# Target maximum zone-centre phonon frequency without LO shift for GeO2 (rutile): search over biaxial strain in the (100) plane

Goal: a maximum zone-centre phonon frequency without LO shift of 782 cm⁻¹ for GeO2 (rutile), within 1 cm⁻¹, by varying the biaxial strain in the (100) plane. All runs use AM05 in SIESTA 5.4.2. Calculations can be run at 0, +0.8, +1.6 and +2.4 % and at no other settings.

The search starts at 0 % with a result of 808 cm⁻¹. Result of the first run, at the edge of the range: too high. The search therefore moves to the only side left and runs +0.8 %, obtaining 799 cm⁻¹. Drawing a straight line through the last two runs puts the target at about +2.31 %. The run at +2.4 %, nearest to it, gives 782 cm⁻¹. The tolerance is met, which completes the search after three runs.